The question is which of 9 crystals that contain niobium has an effective electron mass of 1.83 mₑ, within 0.10 mₑ. The effective electron mass is calculated with PBEsol in CP2K, one candidate at a time. Before these runs, all structures were relaxed with r2SCAN.

For each candidate, the band gap is available from earlier calculations:

```
candidate	structure	band gap (eV)
K2TaNbO6	R3m	2.128
Ta4Nb2O15	Cm	2.742
YTaNbAlO8	P2	3.388
TaNbV2O10	Pm	1.665
Lu2TaNbO8	P2	3.500
YNbO4	P2/c	3.379
CsKNb2O6	R3m	2.779
Y2TaNbO8	C2	3.661
LuYTaNbO8	P2	3.517
```

Going by earlier results for crystals that contain niobium, those with a larger band gap mostly have a larger effective electron mass. This guides which one to try. The first candidate is YTaNbAlO8, and its effective electron mass comes out as 4.23 mₑ. Too high. Moving to a smaller band gap, the next candidate is K2TaNbO6 at 2.128 eV, giving 0.55 mₑ. Drawing a straight line through the last two points, the target sits near a band gap of 2.566 eV. The closest remaining candidate is Ta4Nb2O15 at 2.742 eV, which gives 1.78 mₑ. Close enough: this is the crystal that was wanted.